Goal: a band gap of 2.048 eV (within 0.010 eV) for In6WO12 (R-3), reached by changing the biaxial strain in the (0001) plane. Calculations were done with PBEsol in CP2K. The possible settings were -1.5, -0.75, 0, +0.75 and +1.5 %, and runs were restricted to these.

The first run, at -1.5 %, gave 2.097 eV. After the first run at the end of the range gave too high a value, the only settings left were on one side of it. We ran -0.75 % next. The result was 2.043 eV. It lay within the tolerance, and the search stopped there.